This section determines the share of Sr replaced by Ca for which Sr2HfSnO6 (I4/m) attains a density of 6.65 g/cm³, to within 0.04 g/cm³, using MACE-MPA-0 calculations in MACE. Runs can be carried out only at 0, 25, 50, 75 and 100 %, so the answer has to be found among these settings.

The search begins at 75 %, where the result is 6.22 g/cm³. The value lies below the target. Since one run alone does not indicate the direction to take, a second calculation is done at 100 %, which gives 6.00 g/cm³.

A linear estimate from the last two points puts the target at roughly 26 %. The next run is therefore made at 25 %, the nearest available setting, and gives 6.65 g/cm³. This is close enough to the target to end the search, which took three runs in total.